## Isotropic strain as a control parameter for the band gap of CdS (wurtzite)

Calculations at the PBEsol level with the unnamed plane-wave code were used to find the isotropic strain for which the band gap of CdS (wurtzite) equals 0.94 eV to within 0.01 eV. Runs can be performed only at the settings 0, +0.6, +1.2, +1.8, +2.4 and +3 %, and no intermediate values are accessible.

The first calculation, performed at +1.2 %, yielded 1.01 eV. A second run at 0 % was made to determine the direction, since the first value was too high. It yielded 1.09 eV. A linear estimate from the previous two runs suggests +2.25 %. Accordingly, +2.4 % was chosen as the nearest available setting, yielding 0.94 eV. This result agrees with the target within the tolerance, so that no further runs were required.